The aim was to find the strain along [010] under uniaxial stress at which the transverse strain of NbW3Te2Se6 (Pm) reached 0.28 %, within 0.03 %. This was determined by calculations with PBE+D3(BJ) in VASP. Only the settings -1.6, -0.8, +0.8 and +1.6 % were open to calculation.

The search began at −0.8 %, where the calculation gave 0.12 %.

−1.6 % was tried next and gave 0.26 %. It had been chosen because the value was too low and because a crystal that is stretched in one direction usually shrinks across it.

The target of 0.28 % was thereby met within the tolerance, and the search ended after two runs.